**Selecting from crystals that contain chlorine by volume per atom**

Target: a volume per atom of 15.5 Å³, within 0.9 Å³, among 15 crystals that contain chlorine. Candidates are run one by one with LDA in the unnamed code.

Each candidate's mean atomic mass is known beforehand, as listed below.

| candidate | mean atomic mass (u) |
|---|---|
| Ba2Cu3Cl2O4 (I4/mmm) | 54.56 |
| Cs2TiI4BrCl (Cm) | 104.07 |
| ScCuAsCl (R3m) | 54.72 |
| PbBiClO2 (Cmcm) | 96.73 |
| Cs2Pb2I2BrCl3 (Pmmm) | 112.03 |
| Cs2TiI2BrCl3 (Cm) | 83.75 |
| Pb4ICl7 (Pm) | 100.32 |
| CsPbBrCl2 (P4/mmm) | 98.18 |
| Au2BrCl (R-3m) | 127.32 |
| TiClO (Pmmn) | 33.11 |
| Cu2Ag2PCl (P4mm) | 68.21 |
| Cs2Pb2I3Cl3 (Pmmm) | 116.73 |
| Cs2Pb2IBr2Cl3 (Pmm2) | 107.33 |
| Ba2Cl2O (Ibam) | 72.31 |
| TaAsCl (R3m) | 97.11 |

The choice is guided by earlier results for crystals that contain chlorine: where the mean atomic mass is higher, the volume per atom is mostly larger as well.

The search starts with TaAsCl, which gives 18.9 Å³.

Too high. Next comes Cs2TiI2BrCl3, with a lower mean atomic mass of 83.75 u, giving 31.8 Å³.

This runs against the rule of thumb: Cs2TiI2BrCl3 lands further from the target. Mean atomic mass is not the only factor. Since the result is too high, Ba2Cu3Cl2O4 is chosen next for its lower mean atomic mass (54.56 u). Its calculation yields 18.1 Å³.

Too high, so next is TiClO, with its lower mean atomic mass (33.11 u). It comes out at 15.2 Å³.

The match to 15.5 Å³ identifies this crystal as the one sought. Four runs were made in all.